The share of Hg replaced by Cd at which the density of HgTe (wurtzite) reaches 5.61 g/cm³, within 0.10 g/cm³, is sought. It is determined by calculations with r2SCAN in VASP 6.6.1. The available settings are restricted to 0, 16.7, 66.7, 83.3 and 100 %.

The initial run is carried out at 0 % and gives 7.65 g/cm³. The first run was made at an extreme of the available settings, and the value obtained was too high. Only the settings on one side therefore remain, and 16.7 % is taken next. It gives 7.32 g/cm³. The last step went in the right direction but not far enough, so 66.7 % is tried next. It gives 6.32 g/cm³. The direction is correct, but a larger step is needed. At 100 %, a value of 5.65 g/cm³ is found. Agreement with the target within the tolerance is reached, and the search is closed, four runs having been made.

The following table lists every run mentioned in the preceding text, in the sequence in which the runs were made.

| share replaced (%) | density (g/cm³) |
|---|---|
| 0 | 7.65 |
| 16.7 | 7.32 |
| 66.7 | 6.32 |
| 100 | 5.65 |